**Finding the biaxial strain in the (100) plane at which FeCoPt2B4 (Pm) reaches a target in-plane stress**

For FeCoPt2B4 (Pm), we look for the biaxial strain in the (100) plane that gives an in-plane stress of 5.1 GPa within 0.6 GPa. Each run is a calculation with LDA in the unnamed code. Calculations can be carried out only at the following settings: -1.6, -0.8, +0.8 and +1.6 %.

The run at −1.6 % serves as a starting point and gives −6.0 GPa. Because the current value is too low and more stretching needs more tensile stress, the setting is moved accordingly. The run at +0.8 % gives 2.7 GPa.

A linear estimate from the last two runs places the target near +1.46 %. We therefore run at +1.6 %, the closest setting available, and obtain 5.2 GPa. With this value the target of 5.1 GPa is met within the tolerance, and the search is finished.

All of the runs discussed so far are collected in the following table, in the order of execution.

```
strain (%)  in-plane stress (GPa)
−1.6                         −6.0
0.8                           2.7
1.6                           5.2
```